### Screening crystals that contain oxygen for a target density

We have 8 crystals that contain oxygen and want one whose density is 8.61 g/cm³, give or take 0.20 g/cm³. The density is calculated with VASP at the PBEsol level, one crystal at a time. For every candidate we already know the mean atomic mass, as shown in the following table.

```json
[
  {"candidate": "V2O3", "structure": "R-3m", "mean atomic mass (u)": 30.0},
  {"candidate": "MgCd3Cu2O6", "structure": "P3m1", "mean atomic mass (u)": 48.7},
  {"candidate": "HfSiGePbO8", "structure": "Imm2", "mean atomic mass (u)": 51.2},
  {"candidate": "Lu2YAlO6", "structure": "R32", "mean atomic mass (u)": 56.2},
  {"candidate": "Fe3NiO", "structure": "Pm-3m", "mean atomic mass (u)": 48.4},
  {"candidate": "HfCdO3", "structure": "R-3", "mean atomic mass (u)": 67.8},
  {"candidate": "P2O3", "structure": "P4_2/mcm", "mean atomic mass (u)": 22.0},
  {"candidate": "SiGe2PbO8", "structure": "P3m1", "mean atomic mass (u)": 42.4}
]
```

Among crystals that contain oxygen, a higher mean atomic mass has mostly gone with a higher density in earlier results, and this helps us decide what to try next. First, MgCd3Cu2O6: the calculation gives 6.02 g/cm³. Too low. Following the rule of thumb, we move to a higher mean atomic mass and try HfCdO3 (67.8 u), which gives 8.66 g/cm³. With 8.66 g/cm³, HfCdO3 is close enough to 8.61 g/cm³, so we can stop here.